At which strain along [001] under uniaxial stress does the mean nearest-neighbour distance of AlGa4Sb3AsP (Cm) reach 2.486 Å, within 0.002 Å? Calculations with PET-MAD-S 1.6+D3(BJ) in UPET answer this question. Only the following settings are available for the runs: -3, -1.5, 0, +1.5 and +3 %.

A first run at 0 % results in 2.494 Å. Because stretching a crystal usually moves its atoms apart, a value that is too high calls for a move toward -3 %. The run there gives 2.475 Å. Drawing a straight line through the last two results puts the target near -1.3 %, so the next run is at -1.5 %. It gives 2.485 Å. Since the result falls within the tolerance of the target, the search ends.

Listed in the following table are all runs, in the order they were made.

```
strain (%)	mean nearest-neighbour distance (Å)
0	2.494
-3	2.475
-1.5	2.485
```